The problem is to find which of 8 crystals that contain tantalum has a maximum zone-centre phonon frequency without LO shift of 193.90 cm⁻¹, within 20.00 cm⁻¹. The maximum zone-centre phonon frequency without LO shift is calculated with PET-OMAD-S in UPET 0.3.1, for one candidate at a time. The table below lists the mean nearest-neighbour distance of the candidates, as obtained in earlier calculations.

| candidate | structure | mean nearest-neighbour distance (Å) |
|---|---|---|
| Ta2NbSi2C5 | Imm2 | 2.0811 |
| TaNbS5 | Pm | 2.3629 |
| TaAu | P4/mmm | 2.8510 |
| HfTa2Si3C6 | P3m1 | 1.9597 |
| HfTaSiGe | Pmmm | 2.6323 |
| Li2TaNbO6 | P4/m | 2.0474 |
| TaW2Mo | F-43m | 2.7489 |
| TaSi2 | P6_222 | 2.5654 |

Since earlier results for crystals that contain tantalum show that a larger mean nearest-neighbour distance mostly accompanies a lower maximum zone-centre phonon frequency without LO shift, we let the mean nearest-neighbour distance guide the choice.

1. The first calculation, for Li2TaNbO6, yields a maximum zone-centre phonon frequency without LO shift of 866.04 cm⁻¹.
2. Since the value is too high, the next candidate should have a larger mean nearest-neighbour distance. We choose TaAu (2.8510 Å), which gives 150.30 cm⁻¹.
3. From a linear estimate based on the last two results, the target should lie at a mean nearest-neighbour distance of about 2.8020 Å. The nearest candidate left is TaW2Mo (2.7489 Å), which gives 222.30 cm⁻¹.

Let us summarize the search. Following its rule and the results gathered, one expects the desired crystal to have a mean nearest-neighbour distance no lower than 2.7489 Å and no higher than 2.8510 Å. Inspection of the remaining candidates shows that none has a mean nearest-neighbour distance in this interval, so the search yields no crystal. For comparison, TaW2Mo gave the closest value, 222.30 cm⁻¹, over the three runs carried out.